It is to be determined which of 12 crystals that contain tin reaches a density of 6.4 g/cm³, with a tolerance of 0.1 g/cm³. The calculations are run one candidate at a time in MACE 0.3.16, with MACE-MPA-0.

The mean atomic mass is already known for each candidate and is listed below.

\begin{tabular}{lrr}
\hline
candidate & structure & mean atomic mass (u) \\
\hline
Ge2SnAs & Pmm2 & 84.7 \\
BaZrNi8Sn2 & Cmmm & 78.0 \\
Sn2Pb3Se4S & Cm & 120.7 \\
ZnIn2SnO6 & P-6m2 & 51.0 \\
Nb4SiGe2Sn3 & Imm2 & 90.1 \\
Zr2TiSnO8 & I-42m & 39.8 \\
Si12GeSnC10 & Amm2 & 27.0 \\
BaZr2SnO6 & Pmm2 & 53.4 \\
HgSn3S4 & R-3m & 85.6 \\
MgSn3Se4 & Pm-3m & 87.0 \\
Ag2WSnS6 & R3 & 71.1 \\
Zr3Sn3N8 & R3 & 53.0 \\
\hline
\end{tabular}

Earlier results for crystals that contain tin show that those with a higher mean atomic mass mostly have a higher density. This was used to guide the choice of candidates. For Si12GeSnC10, the first candidate, a density of 3.7 g/cm³ is calculated. Since the value is too low, a higher mean atomic mass is looked for. Nb4SiGe2Sn3 (90.1 u) is chosen and gives 7.1 g/cm³. Following a straight line through the last two results, a mean atomic mass of about 77.1 u should fit. BaZrNi8Sn2, with 78.0 u, is the nearest remaining and gives 8.2 g/cm³. The rule of thumb is not followed by BaZrNi8Sn2, whose result lies further from the target. Other factors than the mean atomic mass must play a part, and the search is continued. Since the value is too high, a lower mean atomic mass is looked for. ZnIn2SnO6 (51.0 u) is chosen and gives 6.4 g/cm³. With this, the sought crystal is found, and no further candidates were calculated.